Which of the crystals of space group I4_1/a has the wanted formation energy

Here's a search through 9 crystals of space group I4_1/a for a formation energy of −2.171 eV/atom (tolerance 0.080 eV/atom). Each formation energy is a SevenNet-l3i5 calculation in SevenNet 0.13.0, done one candidate at a time.

These are the volume per atom values from earlier calculations, one per candidate:

```
candidate,volume per atom (Å³)
HfGeO4,10.569
CaSO4,11.754
ZrTiO4,11.088
CaSeO4,13.021
ZrHfO4,11.516
ZrGeO4,10.846
BiAsSe4,26.732
NbAlO4,10.021
AgReO4,15.149
```

Looking at earlier results for crystals of space group I4_1/a, those with a larger volume per atom tend to have a higher formation energy. I used that to pick candidates.

Starting with AgReO4, the calculated formation energy is −1.246 eV/atom. That's too high, so next is a crystal with a smaller volume per atom: ZrGeO4, at 10.846 Å³. It gives −2.500 eV/atom. Going by a straight line through the last two results, the target sits at roughly 11.975 Å³ in volume per atom. Next is CaSO4 (11.754 Å³), the closest match left, at −2.141 eV/atom. This one meets the target of −2.171 eV/atom, so the search ends here after three runs.